**Picking a crystal by minimum direct gap among crystals that contain beryllium**

The question is which of 10 crystals that contain beryllium has a minimum direct gap of 2.126 eV, within 0.090 eV. I calculated the minimum direct gap with TASK in GPAW, one candidate at a time. For the geometries, I used structures that had already been relaxed with r2SCAN, a different method.

The table lists the mean atomic mass of each candidate, which was known beforehand:

| candidate | structure | mean atomic mass (u) |
|---|---|---|
| BeCdSeS | Pmm2 | 58 |
| LiBeSb | P6_3mc | 46 |
| Be2SeS | P-4m2 | 32 |
| Zn2BeTeSe2 | P3m1 | 71 |
| Be2GeSnAs4 | I-4 | 64 |
| Zn2BeSe2S | Imm2 | 55 |
| Zn3BeTe4 | P-43m | 89 |
| Be4Te3Se | P-4m2 | 62 |
| ZnBeSe2 | Pmn2_1 | 58 |
| Be2GeSnSb4 | I-4 | 87 |

Among crystals that contain beryllium, the earlier data show mean atomic mass and minimum direct gap mostly moving in opposite directions: a higher mean atomic mass usually means a smaller minimum direct gap. The choice of candidates follows that.

1. First up: Be2GeSnSb4, with a minimum direct gap of 0.824 eV.
2. Too low means going to a lower mean atomic mass. For Be2GeSnAs4 (mean atomic mass 64 u) the result is 1.586 eV.
3. From the last two results, a linear estimate gives a mean atomic mass of about 48 u. Of the remaining crystals, LiBeSb is nearest with 46 u. Its result is 2.127 eV.

This one meets the target of 2.126 eV, so the search ends here after three runs.